The task is to find, among 12 crystals of space group F-43m that contain nitrogen, one with a lattice parameter a of 8.063 Å within 0.040 Å. Candidates are calculated one by one with PET-OMAD-S in UPET 0.3.1. The table lists the known mean atomic mass of every candidate.

<table>
<tr><th>candidate</th><th>mean atomic mass (u)</th></tr>
<tr><td>TiSi5N8</td><td>21.5</td></tr>
<tr><td>Si5PbN8</td><td>32.8</td></tr>
<tr><td>Si5GeN8</td><td>23.2</td></tr>
<tr><td>SiGe5N8</td><td>35.9</td></tr>
<tr><td>ZrSi4GeN8</td><td>27.7</td></tr>
<tr><td>Al2AsN</td><td>35.7</td></tr>
<tr><td>GeSn5N8</td><td>55.6</td></tr>
<tr><td>GaAlN2</td><td>31.2</td></tr>
<tr><td>TiSn5N8</td><td>53.8</td></tr>
<tr><td>Zr5SiN8</td><td>42.6</td></tr>
<tr><td>HfSi5N8</td><td>30.8</td></tr>
<tr><td>Hf5GeN8</td><td>76.9</td></tr>
</table>

The search is guided by a trend seen in earlier results for crystals of space group F-43m that contain nitrogen: where the mean atomic mass is higher, the lattice parameter a is mostly larger as well.

1. The calculation for Si5GeN8 comes first and yields 7.818 Å.
2. Too low, so the search moves to a higher mean atomic mass. The choice is ZrSi4GeN8, with 27.7 u, which gives 8.088 Å.

This crystal meets the target of 8.063 Å within the tolerance and is the one that was looked for.